### Searching yttrium-doped crystals that contain oxygen for a given maximum gap near the Fermi level

One of 14 yttrium-doped crystals that contain oxygen is to be found whose maximum gap near the Fermi level is 1.0 eV, to within 0.1 eV. PBEsol calculations in Quantum ESPRESSO 7.5 treat one candidate at a time. Each candidate's distance to the site's neighbours, as found in earlier calculations, is given in the table.

| candidate | crystal structure | defect | mean distance to neighbours (Å) |
|---|---|---|---|
| MgZn2O3 | P3m1 | Y-doped, cell of 36 atoms | 2.1492 |
| KLaO2 | R-3m | Y-doped, cell of 28 atoms | 2.3192 |
| SrCrO4 | P2_1/c | Y-doped, cell of 24 atoms | 2.4776 |
| ZrHf3O8 | Pmm2 | Y-doped, cell of 24 atoms | 2.2427 |
| SnO2 | P4_2/mnm | Y-doped, cell of 24 atoms | 2.2046 |
| Sr2ZrHfO6 | I4/m | Y-doped, cell of 30 atoms | 2.5996 |
| HfO2 | P2_1/c | Y-doped, cell of 24 atoms | 2.2603 |
| Zr3HfO8 | I-42m | Y-doped, cell of 24 atoms | 2.2429 |
| MgZnCd2O4 | Pm | Y-doped, cell of 32 atoms | 2.1369 |
| ZrHfO4 | P-4m2 | Y-doped, cell of 24 atoms | 2.2653 |
| SrTiO3 | cubic perovskite | Y-doped, cell of 40 atoms | 2.6696 |
| ZrO2 | rutile | Y-doped, cell of 24 atoms | 2.2260 |
| HfSnO4 | Cmmm | Y-doped, −0.8% biaxial strain in the (010) plane, cell of 24 atoms | 2.1871 |
| ZnO | zinc blende | Y-doped, cell of 32 atoms | 2.1310 |

For yttrium-doped crystals that contain oxygen, a larger distance to the site's neighbours has mostly gone with a larger maximum gap near the Fermi level in earlier results, and the choice follows this.

1. Y-doped HfO2 is calculated first and gives 4.2 eV.
2. The result is above the target. A smaller distance to the site's neighbours is needed, so Y-doped ZnO (2.1310 Å) comes next and gives 0.7 eV.
3. Linear estimate from the last two results: distance to the site's neighbours about 2.1421 Å. The nearest remaining candidate, Y-doped MgZnCd2O4 at 2.1369 Å, gives 0.5 eV.
4. Against the rule of thumb, the result for Y-doped MgZnCd2O4 lies further from the target. Distance to the site's neighbours alone does not decide the outcome, and the search goes on. Since the value is too low, the next candidate has a larger distance to the site's neighbours: Y-doped HfSnO4, with 2.1871 Å. Result: 2.7 eV.
5. Drawing a straight line through the last two results gives a distance to the site's neighbours of about 2.1483 Å. The closest remaining crystal is Y-doped MgZn2O3, at 2.1492 Å, with 0.9 eV.

The search is over: this is the crystal sought. Total: five runs.